To find the shear strain between [001] and [010] that brings the minimum direct gap of Zn2SiGeN4 (P2_1) to 4.163 eV within 0.009 eV, a series of HSE06@PBE calculations was run in GPAW. The geometries used here are those obtained from an earlier relaxation with r2SCAN. Calculations are, however, available only at 0, +2.25, +4.5 and +6.75 %, so the answer must be drawn from these settings alone.

A first calculation at 0 % produces 4.183 eV.

At the extreme setting tried first, the value came out too high. This leaves only the settings on one side of it, and of these +2.25 % is the next to be tried, yielding 4.159 eV.

The result lies within the tolerance, so no further runs are needed.

An interpolation between the calculated points puts the exact value of 4.163 eV at roughly +1.87 %.